### Which biaxial strain in the (010) plane gives SiGeN2O (Cc) the strain normal to the plane I want

This page records a search for the biaxial strain in the (010) plane that brings the strain normal to the plane of SiGeN2O (Cc) to 0.7 % (tolerance 0.1 %), using PET-OMAD-S in UPET. The only settings available for runs are -3, -1.5, +1.5 and +3 %.

First run: +1.5 %, result -0.7 %. The result so far is too low. Since a crystal that is stretched in a plane usually gets thinner across it, I moved to -1.5 %, which gives 0.7 %. This lies within the tolerance, which ends the search after two runs.